The question: which of 12 crystals of space group Amm2 has a maximum zone-centre phonon frequency without LO shift of 382.6 cm⁻¹, within 10.0 cm⁻¹? The maximum zone-centre phonon frequency without LO shift is calculated with LDA in CP2K 2026.2, for one candidate at a time.

From earlier calculations we have the bulk modulus of all candidates. The table lists them.

| candidate | bulk modulus (GPa) |
|---|---|
| GaIn3SbAs3 | 56 |
| GaIn3BiAs3 | 53 |
| Al4As3P | 78 |
| Al4SbAs3 | 69 |
| Ca2CdSb | 44 |
| AlGaIn2Sb3As | 53 |
| Si5Pb3 | 61 |
| Ca2AlSb | 45 |
| Si5Ge3 | 81 |
| Ca2InSb | 45 |
| Al4P3N | 100 |
| In2IBr | 25 |

Earlier results for crystals of space group Amm2 show a pattern. Those with a higher bulk modulus mostly have a higher maximum zone-centre phonon frequency without LO shift. This guides our choice.

First up is Al4As3P, with a result of 407.8 cm⁻¹. Too high. The next candidate should have a lower bulk modulus. We take Al4SbAs3 (69 GPa), which gives 380.8 cm⁻¹. This crystal meets the target of 382.6 cm⁻¹. The search is complete.